I sought the strain along [100] under uniaxial stress at which the minimum direct gap of SiGe3O8 (Immm) comes to 1.94 eV with a tolerance of 0.02 eV, running PBE calculations in Quantum ESPRESSO at several settings. The available data are limited to the settings -3.6, -2.4, -1.2 and 0 %.

A first calculation at −1.2 % yields 2.08 eV. The value is above the target, and a single run does not show which way to go. A second calculation at 0 % gives 1.95 eV. This lies within the tolerance of the target, so I end the search here, after two runs.